# Locating a target mean nearest-neighbour distance within crystals that contain silver

The mean nearest-neighbour distance of 13 crystals that contain silver is computed candidate by candidate at the rev-vdW-DF2 level in Quantum ESPRESSO 7.5 until a value of 2.8096 Å within 0.0400 Å is obtained.

Known values of the mean atomic mass are given for all candidates in the following table.

| candidate | structure | mean atomic mass (u) |
|---|---|---|
| AgBiP2Se6 | R-3 | 85 |
| CuAgB2C2 | P-3m1 | 36 |
| AgCl | Cmcm | 72 |
| CuAgSn2 | P4mm | 102 |
| AgBiNCl | R3m | 92 |
| In5Cu2Ag5 | P3m1 | 103 |
| LiAgCl2 | P4/mmm | 46 |
| CuAgCl2 | P4/mmm | 61 |
| HfAg2MoF12 | Cmmm | 45 |
| AgF2 | Pbca | 49 |
| InAgBrCl | Amm2 | 85 |
| InAgB2C2 | P-3m1 | 45 |
| InAgSi | I4mm | 84 |

Candidates are selected on the basis that, for crystals that contain silver, earlier results mostly link a higher mean atomic mass with a larger mean nearest-neighbour distance.

The search begins with AgF2, for which a mean nearest-neighbour distance of 2.1042 Å is calculated. Since this result is too low, a crystal with a higher mean atomic mass is selected next: AgBiNCl, with 92 u, which gives 2.5205 Å. A higher mean atomic mass is sought next because the value is too low, and In5Cu2Ag5, with a mean atomic mass of 103 u, gives 2.8592 Å. From a straight line through the two most recent results, a mean atomic mass of about 101 u is expected to meet the target. CuAgSn2 (102 u) comes closest among those left and gives 2.8150 Å. This crystal is therefore the one sought, and the search was ended after four runs.